We set out to find which of 14 point defects in crystals that contain arsenic has a change in volume per atom of -3.63 %, within 0.20 %, calculating the change in volume per atom with r2SCAN in VASP for one candidate at a time. Previous calculations provide the distance to the site's neighbours for all candidates, which are summarised in the table that follows.

| candidate | crystal structure | defect | mean distance to neighbours (Å) |
|---|---|---|---|
| Al3GaSb3As | R3m | Pb-doped, cell of 32 atoms | 2.904 |
| In4AsP3 | P-43m | N-doped, cell of 32 atoms | 2.236 |
| SrPd2As2 | I4/mmm | 25% Ag | 2.645 |
| Li2Mg2BiAs | P-4m2 | Cu-doped, cell of 24 atoms | 2.973 |
| Ga3Sb2As | I-4m2 | Sn-doped, cell of 30 atoms | 2.637 |
| InBBiAs | R3m | 14.3% Se | 2.392 |
| Mg4PbAs2P2 | P4/mmm | Ge-doped, cell of 36 atoms | 3.191 |
| BaRh2As2 | I4/mmm | 25% Ru | 2.407 |
| ZnBeSi2As4 | I-4 | Hg-doped, cell of 32 atoms | 2.564 |
| Ga5Sb3As2 | R3m | 20% Ge | 2.612 |
| Al4Sb3As | Amm2 | Zn-doped, cell of 32 atoms | 2.599 |
| Ga2AsP | P-4m2 | 25% N | 2.110 |
| In6SbAs2P3 | P31m | Sn-doped, cell of 36 atoms | 2.666 |
| Al5Sb2As2P | Cm | S-doped, cell of 30 atoms | 2.469 |

For point defects in crystals that contain arsenic, previous results indicate that the change in volume per atom tends to be larger where the distance to the site's neighbours is larger, and the choice of the next candidate followed this trend. Our starting point was Pb-doped Al3GaSb3As, for which the calculation gave 2.41 %. This is too high, so we turned next to a crystal with a smaller distance to the site's neighbours, namely N-doped In4AsP3, whose distance to the site's neighbours is 2.236 Å. It gave -3.65 %. The search therefore stopped with this crystal as the one being looked for.